# Finding the biaxial strain in its plane at which InTe (single layer) reaches a target mean nearest-neighbour distance

Using PBE in VASP 6.6.1, we searched for the biaxial strain in its plane at which the mean nearest-neighbour distance of InTe (single layer) equalled 2.8687 Å within 0.0007 Å. The available settings were 0, +0.5, +1 and +2 %, and no calculations were made between or beyond them.

We began at 0 % and obtained 2.8541 Å. Given a value that was too low, and given that stretching a crystal usually moves its atoms apart, the search moved to +0.5 %. The calculation returned 2.8575 Å.

Drawing a straight line through the last two results, we estimated the target at about +2.15 %. We ran at +2 %, the nearest available setting, and obtained 2.8688 Å. With the result inside the tolerance around the target of 2.8687 Å, the search finished after three runs.